### Control of the band gap of AlAs (wurtzite) by the biaxial strain in the (10-10) plane

For AlAs (wurtzite), we search for the biaxial strain in the (10-10) plane that gives a band gap of 1.21 eV, within 0.02 eV, using PBEsol as implemented in GPAW. We compute this quantity only at -3, -2, -1 and 0 %.

Starting at 0 %, we obtain a value of 1.61 eV. The search starts at one end of the range, where the value turns out too high. The remaining settings all lie on one side, and the run with −1 % returns 1.51 eV. Moving further, to −2 %, gives 1.37 eV, as the previous step went the right way but stopped short of the target. A straight line through the last two runs reaches the target at about −3.1 %. The nearest available setting, −3 %, gives 1.22 eV. This run satisfies the tolerance and completes the search.